La2ScInO6 (P2_1/c): band gap against pressure

At which pressure does the band gap of La2ScInO6 (P2_1/c) reach 3.771 eV, within 0.020 eV? Calculations with LDA in CP2K answer this. The geometries used here were relaxed with HSE06 first. The settings available for runs are 0, 3, 6 and 9 GPa, and no others.

At 0 GPa, the first run yields 3.534 eV.
The first run sat at the edge of the available settings. Its value came out too low. All remaining candidates lie on one side, and 6 GPa is next. It yields 3.781 eV.
This is within the tolerance of the target, 3.771 eV. The search ends here, after two runs.
Exactly 3.771 eV would fall at about 5.76 GPa, interpolated between the runs.